### Selecting one of the crystals with the wurtzite structure by its minimum direct gap

I looked for a crystal among 9 crystals with the wurtzite structure with a minimum direct gap of 0.983 eV, within 0.100 eV, calculating the minimum direct gap for one candidate at a time with SCAN in GPAW 26.7.0. From earlier calculations, I have the following values of mean nearest-neighbour distance for the candidates.

```
candidate  mean nearest-neighbour distance (Å)
GaP                                      2.369
BeTe                                     2.440
GaN                                      1.964
MgTe                                     2.796
LiCl                                     2.364
GaAs                                     2.453
InP                                      2.546
MgO                                      1.968
CdTe                                     2.820
```

Earlier results for crystals with the wurtzite structure show that those with a larger mean nearest-neighbour distance mostly have a smaller minimum direct gap. I used this to guide the choice of the next candidate.

The first candidate is LiCl, whose minimum direct gap comes out as 6.607 eV.

To bring the result down, I turned to CdTe, which has a larger mean nearest-neighbour distance of 2.820 Å. Its result is 1.047 eV.

This crystal is therefore the one I was looking for.